**Band gap among crystals that contain scandium**

To find which of 10 crystals that contain scandium came to a band gap of 2.44 eV, within 0.10 eV, candidates were calculated singly in GPAW with PBEsol. Structural relaxation had been done beforehand with PBE.

Below, the already known mean atomic mass is listed for every candidate.

| candidate | mean atomic mass (u) |
|---|---|
| Sc3Zr3FeTe2 (Amm2) | 79.95 |
| Lu2ScAl9 (P-3m1) | 53.14 |
| ScTaPb2O6 (P4/mmm) | 73.63 |
| ScGa2B3N6 (P3m1) | 25.07 |
| LiScAs2O7 (C2) | 28.52 |
| ScAlIn2O6 (R3) | 39.76 |
| Sc2ZnO4 (spinel) | 31.33 |
| ScAlBi2O6 (P-6m2) | 58.59 |
| Sc2GaBi3 (P-6m2) | 131.10 |
| ScIn2BN4 (Pm) | 42.68 |

For crystals that contain scandium, earlier results indicated that the band gap was mostly smaller where the mean atomic mass was higher. This rule guided the search.

For the first candidate, Lu2ScAl9, the result was 0.00 eV. Too low. The search moved to a lower mean atomic mass and chose LiScAs2O7, at 28.52 u, which gave 3.46 eV. Taking a linear estimate through the two latest results, the target corresponded to a mean atomic mass of about 35.78 u. ScAlIn2O6 came nearest with 39.76 u and gave 2.37 eV. With this result the crystal sought was found, and no further candidates were calculated.